We want to find the strain along [11-20] under uniaxial stress that brings the density of HfS2 (CdI2 type) to 5.989 g/cm³, give or take 0.004 g/cm³, using rev-vdW-DF2 in Quantum ESPRESSO 7.5. Runs can be done at -0.75, 0, +0.75 and +1.5 %, but not at any setting in between or beyond.

The search begins at 0 %, with a result of 6.041 g/cm³.

The current result is too high. Given that stretching a crystal usually lowers its density, the setting +1.5 % is the sensible next step, and it yields 5.986 g/cm³.

This result is close enough, so no further runs are needed.

If we interpolate between the runs, the value of exactly 5.989 g/cm³ falls at about +1.418 %.